I looked for the strain along [11-20] under uniaxial stress at which InAgO2 (R-3m) has a density of 7.19 g/cm³, within 0.01 g/cm³. The runs used WC in SIESTA. We can only run it at -3, -2, -1 and 0 %.

I began with a run at -1 %. It came out at 7.12 g/cm³.

We are too low at this point. It is known that stretching a crystal usually lowers its density. That points to -3 %, which gives 7.19 g/cm³. This lies within the tolerance of the target. The search took two runs.